# Tuning the work function of NbWSi2Ge2 (C2/m) through the thickness of a film with (100) faces

The aim of this part of the work was to locate the thickness of a film with (100) faces for which the work function of NbWSi2Ge2 (C2/m) equals 4.50 eV within a tolerance of 0.01 eV. The calculations were carried out with r2SCAN in VASP 6.6.1. Since runs are possible only at 4.1, 8.1, 12.2 and 16.3 Å, the answer is restricted to these values.

An initial calculation at 12.2 Å yields 4.32 eV. This value is too low, and since a single run does not show in which direction to proceed, a second calculation was performed at 16.3 Å, giving 4.31 eV. As the last step went in the wrong direction, we turned to the other side and calculated at 8.1 Å, which gives 4.34 eV. Because the value moved towards the target but fell short, we went on to 4.1 Å, where the calculation yields 4.50 eV. The result is thus within the tolerance, and the search concluded after four runs in total.